The question addressed is which thickness of a film with (110) faces brings the band gap of CdF2 (fluorite) to 3.27 eV, within 0.03 eV. Answers are obtained from PBEsol calculations carried out in GPAW. Calculations are available only at the following settings: 3.8, 9.5, 15.2 and 21 Å.

Starting at 15.2 Å, one obtains 2.77 eV.

The result lies below the target. To establish which way to proceed, the calculation is repeated at 3.8 Å, with the result 3.25 eV. This agrees with the target of 3.27 eV within the tolerance, and the search ends after two runs.